In this part we want to find the share of S replaced by Te at which the lattice parameter b of InS (single layer) reaches 11.36 Å, within 0.03 Å. To answer this we ran calculations with MACE-MPA-0 in MACE 0.3.16. Our choice was restricted to the settings we could actually run, which were 0, 25, 50, 75 and 100 %.

The run at 25 % comes out at 11.11 Å. Since this is too low and we do not yet know which way the value changes, we also ran 50 %, which gives 11.24 Å. Following a straight line through the two latest points, the target should be at roughly 73 %. At 75 %, the closest setting available, we get 11.37 Å. That lies within the tolerance of the target, so no more runs are needed.